### Search over share of K replaced by Na for a target volume per atom in K2BaSnO4 (C2/m)

We looked for the share of K replaced by Na at which K2BaSnO4 (C2/m) has a volume per atom of 16.60 Å³, to within 0.09 Å³, using PBEsol in VASP. The possible settings were 0, 25, 50, 75 and 100 %, and runs were restricted to these.

At 75 %, the first calculation gave 16.00 Å³.

The value was below the target. Since the direction was not yet known, we tried 25 % next and got 16.99 Å³.

Drawing a straight line through the last two results put the target near 45 %. The closest setting we could use was 50 %. It gave 16.59 Å³.

This was within the tolerance, so the search ended after three runs.